Which of 12 crystals of space group P-6m2 that contain selenium has a minimum direct gap of 2.68 eV, within 0.08 eV? To answer this, I calculated the minimum direct gap of one candidate after another with r2SCAN+D3(BJ) in GPAW 26.7.0. The table below gives the known mean atomic mass for every candidate.

```
candidate  mean atomic mass (u)
WMoSe2S2                  83.64
Al2TeSe                   65.13
Ga2SeS                    62.62
WMoSe4                    99.28
In2TeSe                  109.05
Al2SeS                    41.25
W2Se3S                   106.11
WSeS                      98.29
W2SeS3                    90.47
Mo2Se3S                   76.81
ZnSnTeSe                  97.67
AlSe                      52.98
```

Among crystals of space group P-6m2 that contain selenium, a higher mean atomic mass has mostly gone with a smaller minimum direct gap in earlier results, and I chose candidates accordingly.

For the first candidate, W2Se3S, the calculation gives 0.76 eV. Because this is too low, I picked Al2SeS next, with a lower mean atomic mass (41.25 u). The calculation yields 2.72 eV. The search therefore ends here, with this crystal as the one sought.